### Matching a target maximum zone-centre phonon frequency without LO shift within crystals of space group I-4m2

Target: a maximum zone-centre phonon frequency without LO shift of 394 cm⁻¹, within 20 cm⁻¹. Candidates: 13 crystals of space group I-4m2. Each is calculated in turn with MACE-MPA-0 in MACE 0.3.16.

For each candidate, the mean atomic mass is already known. It is given below.

```
candidate   mean atomic mass (u)
LaTaSi2O8                     42
Zn2CuO3                       40
LuScV2O8                      37
InGeSbSe4                     89
ScNbO4                        34
NbGaO4                        38
Al3As2P                       44
In2BAsP2                      63
GaIn2Sb2P                     96
YScIn2N4                      52
Al3Ga4As6P                    60
NbAl2Ni                       51
GaIn4As4P                     86
```

Among crystals of space group I-4m2, a higher mean atomic mass mostly goes with a lower maximum zone-centre phonon frequency without LO shift. Earlier results show this. The search uses it as a guide.

GaIn2Sb2P is calculated first. It gives 283 cm⁻¹.

The last result is too low. A crystal with a lower mean atomic mass is next. This is GaIn4As4P, with a mean atomic mass of 86 u. It gives 305 cm⁻¹.

The last two results define a straight line. It reaches the target near a mean atomic mass of 46 u. Al3As2P is the nearest candidate left, at 44 u. It gives 400 cm⁻¹.

This crystal is the one sought. The search ends after three runs.